### Finding the biaxial strain in the (001) plane that gives Nb3Mo2CN4 (Amm2) a chosen mean nearest-neighbour distance

This part searches for a value of the biaxial strain in the (001) plane that brings the mean nearest-neighbour distance of Nb3Mo2CN4 (Amm2) to 2.1823 Å. Results within 0.0020 Å count as a match. The method is WC, and the program is SIESTA 5.4.2. Runs are possible only at the following settings: -1.5, -0.75, 0, +0.75 and +1.5 %.

At 0 %, the first run gives 2.2003 Å.

So far the result is too high. Since stretching a crystal usually moves its atoms apart, the next setting should be −0.75 %. The run with −0.75 % gives 2.1913 Å.

Following a straight line through the last two points, the target lies near −1.50 %. The next run is therefore at −1.5 %. It gives 2.1809 Å.

This result is within the tolerance of the target. The search ends here.